Hf4Nb3C7 (C2/m): setting the mean nearest-neighbour distance by means of share of Nb replaced by Ta

The share of Nb replaced by Ta is varied until the mean nearest-neighbour distance of Hf4Nb3C7 (C2/m) equals 2.253 Å to within 0.001 Å. Each run is a calculation with rev-vdW-DF2 in CP2K. Calculations are available only at the following settings: 0, 33.3, 66.7 and 100 %.

At 0 %, the starting point, the calculation returns 2.270 Å. With the first run placed at the limit of the range and its value above the target, the choice of direction is fixed. The workflow proceeds to 33.3 %, for which the result is 2.257 Å. Since the previous step moved toward the target without reaching it, the setting is advanced to 66.7 %, where the result is 2.256 Å. The last step went in the right direction but not far enough, so the next run is made further on, at 100 %. It gives 2.253 Å. This is sufficiently close to 2.253 Å, and the search concludes at this point.